Among 11 crystals of four elements, one with a formation energy of -1.44 eV/atom is sought, within 0.10 eV/atom. The candidates are calculated one by one with WC in SIESTA 5.4.2. Earlier calculations give the mean nearest-neighbour distance for every candidate. They are listed here.

```
candidate    structure  mean nearest-neighbour distance (Å)
Mg4In8Sb3As         Cm                                2.919
Hf2TiSnO8        I-42m                                1.981
CaCuSeO           Cmcm                                2.208
MgZnCdS3          P3m1                                2.415
LaScAl2O6         P3m1                                2.092
LiCu4Bi2P       P4/mmm                                2.481
NaAg2SbS4        I-42m                                2.487
Sc2AlInN4         P3m1                                2.031
HfZn2SnO6           R3                                2.016
Zr2SiGeO8          I-4                                1.801
Ti2TaNbSi8          Pm                                2.506
```

Candidates are chosen with one trend in mind. In earlier results for crystals of four elements, those with a larger mean nearest-neighbour distance mostly show a higher formation energy.

The first candidate is NaAg2SbS4. Its formation energy comes out as -0.33 eV/atom. This is too high. So a crystal with a smaller mean nearest-neighbour distance is next: CaCuSeO, with 2.208 Å. It gives -1.44 eV/atom. This crystal reaches -1.44 eV/atom within the tolerance. The search stops here.